**Screening crystals that contain silver for a target mean nearest-neighbour distance**

Task: among 8 crystals that contain silver, find one with a mean nearest-neighbour distance of 2.1400 Å ± 0.0300 Å. Each candidate is calculated separately with PBEsol in GPAW 26.7.0.

The table gives the known mean atomic mass of every candidate.

| candidate | structure | mean atomic mass (u) |
|---|---|---|
| Cs2AgSbBr6 | Fm-3m | 97 |
| SrGaAg2 | R-3m | 93 |
| Cu5AgSn2 | Pm | 83 |
| K2CoAgF6 | Fm-3m | 36 |
| SrAg2O2 | I4_1/amd | 67 |
| NaAgTe | P4/nmm | 86 |
| Cu2AgPt | P2/m | 108 |
| Ag3NO4 | P-43n | 50 |

In earlier results for crystals that contain silver, mean atomic masses and mean nearest-neighbour distances mostly rise together: a higher mean atomic mass, a larger mean nearest-neighbour distance. The selection follows this trend.

Starting with SrGaAg2, the mean nearest-neighbour distance comes out at 2.8017 Å. The value exceeds the target, so the next candidate has a lower mean atomic mass. Ag3NO4, at 50 u, gives 1.7440 Å. A straight line through the last two results gives a target mean atomic mass of about 66 u. SrAg2O2, at 67 u, is the closest one left and yields 2.1360 Å. This crystal matches the target value 2.1400 Å, so the search stops after three runs.